Search among crystals of space group P4/mmm for a target formation energy

From a set of 14 crystals of space group P4/mmm, a crystal with a formation energy of -3.040 eV/atom, allowing a deviation of 0.100 eV/atom, is to be found. Each candidate is calculated individually in GPAW at the LDA level. Values of mean nearest-neighbour distance from earlier calculations are given for each candidate in the following table.

| candidate | mean nearest-neighbour distance (Å) |
|---|---|
| Sr2TiMnO6 | 2.036 |
| VW2MoSi8 | 2.547 |
| HfCo2Ge | 2.555 |
| BaSrHf2O6 | 2.210 |
| FePt | 2.632 |
| Sr2NbSnO6 | 2.161 |
| Sr2InSbO6 | 2.118 |
| Ga2PtRu | 2.584 |
| Al4Ni2CuAg | 2.519 |
| MnNiAg2 | 2.629 |
| NiCu2Ag | 2.556 |
| TaAlSn2O6 | 2.044 |
| K2TaNbO6 | 2.131 |
| BaCaZr2O6 | 2.201 |

In earlier results for crystals of space group P4/mmm, the formation energy is mostly higher when the mean nearest-neighbour distance is larger. The selection of candidates is based on this.

1. As the first candidate, HfCo2Ge is calculated, and its formation energy comes out as -0.378 eV/atom.
2. A smaller mean nearest-neighbour distance is sought in the next candidate because the last result lies above the target. This leads to K2TaNbO6, with 2.131 Å, which gives -2.988 eV/atom.

The search ends here, since this crystal reaches the target of -3.040 eV/atom within the tolerance after two runs.